The question is which of 12 crystals that contain niobium reaches an elastic constant C12 of 63.0 GPa, to within 7.0 GPa. Each candidate is calculated separately with CHGNet 0.3.0, using the chgnet package.

From earlier calculations, the mean nearest-neighbour distance of every candidate is already known:

| candidate | mean nearest-neighbour distance (Å) |
|---|---|
| LiNbO3 (R-3) | 1.9608 |
| LiNbO3 (R3c) | 1.9449 |
| NbPbNO2 (P4/mmm) | 2.2178 |
| NbN (rock salt) | 2.2255 |
| Li2NbSbO6 (R-3) | 1.9988 |
| Hf2TiNbO8 (P-42m) | 1.9799 |
| Ba2NbFeO6 (P4/mmm) | 2.1803 |
| NbB2 (P6/mmm) | 2.0154 |
| Sr2NbSnO6 (P4/mmm) | 2.2166 |
| NbIr3 (Cu3Au type) | 2.7822 |
| NbSi2 (P6_222) | 2.5858 |
| NbGe2 (P6_222) | 2.7049 |

The choice is guided by earlier results for crystals that contain niobium. In these, the crystals with a larger mean nearest-neighbour distance mostly also have a higher elastic constant C12.

First, NbIr3 is calculated. The result is an elastic constant C12 of 242.3 GPa. The value exceeds the target, so a crystal with a smaller mean nearest-neighbour distance comes next. For NbB2, with 2.0154 Å, the result is 275.2 GPa. Against the expected tendency, NbB2 moved the result away from the target. The mean nearest-neighbour distance alone does not determine the outcome. The search goes on. To lower the result, we choose a smaller mean nearest-neighbour distance. The candidate LiNbO3 (R3c) (1.9449 Å) gives 63.1 GPa. The value is within the tolerance. This crystal is therefore the one sought, and the search ends after three runs.